# On the pressure required for a given volume per atom of Na2MgC2O6 (R-3)

For Na2MgC2O6 (R-3), the pressure is sought at which the volume per atom comes to 9.5 Å³, within 0.1 Å³. Each run is a calculation with PET-MAD-S 1.6 in UPET. The set of settings at which calculations were possible is limited to 0, 2.5, 5 and 7.5 GPa.

The search begins at 2.5 GPa, where the value obtained is 10.0 Å³. At this stage the result is too high. It is known that pressure lowers the volume per atom, and the search therefore moves to 5 GPa. This setting gives 9.8 Å³. A straight line through the last two results reaches the target at about 8.8 GPa. The nearest available setting is 7.5 GPa, which gives 9.5 Å³. With this result inside the tolerance, the search is complete after three runs.